The question is at which biaxial strain in the (0001) plane the mean nearest-neighbour distance of GeSiC2 (R3m) reaches 1.784 Å, within 0.001 Å. It is answered by calculations with PET-MAD-S 1.6 in UPET 0.3.1. At settings other than 0, +0.8, +1.6 and +2.4 %, no runs could be done.

The first run, at +2.4 %, gives 1.787 Å. The current result is too high, and stretching a crystal usually moves its atoms apart. This fixes the side on which the next setting is chosen. At +0.8 % the calculation gives 1.773 Å.

Since the results at +0.8 % and +2.4 % bracket the target, a run is made at +1.6 %, which lies between them. It yields 1.780 Å. Of the two neighbouring settings +1.6 % and +2.4 %, whose results bracket the target of 1.784 Å, neither lies within the tolerance. The best available value is 1.787 Å, obtained at +2.4 %. A linear interpolation places the target at about +2.06 %.